The task is to find the pressure at which the density of GaCuO2 (P3m1) reaches 5.592 g/cm³, within 0.020 g/cm³. We answer this with PBE+D3 calculations in VASP 6.6.1. The settings we are able to run are 0, 2, 4 and 6 GPa, and no others.

We start at 4 GPa and get 5.808 g/cm³. It helps to remember that pressure raises the density. Our value is too high, so 0 GPa is the next setting on the right side, and it gives 5.584 g/cm³. This is within the tolerance of the target, so the search stops here. For the record, interpolation between runs gives about 0.14 GPa for exactly 5.592 g/cm³.